### Tuning the band gap of SiO2 (I-42d) by share of Si replaced by Ti

At which share of Si replaced by Ti does the band gap of SiO2 (I-42d) come to 6.467 eV, within 0.100 eV? We answer this with r2SCAN calculations in VASP 6.6.1. We take the crystal structures as relaxed with PBEsol and do not relax them again. Runs are available at 0, 25, 50, 75 and 100 % and at no other setting.

A first calculation at 75 % gives 3.889 eV.

The result is too low. One point does not fix the direction, so we test 100 %, which yields 3.788 eV.

This step goes in the wrong direction. We switch to 50 %, on the opposite side, and obtain 4.603 eV.

The last step goes the right way but not far enough, so we continue to 0 %. It gives 6.431 eV.

The result lies within the tolerance, which ends the search after four runs.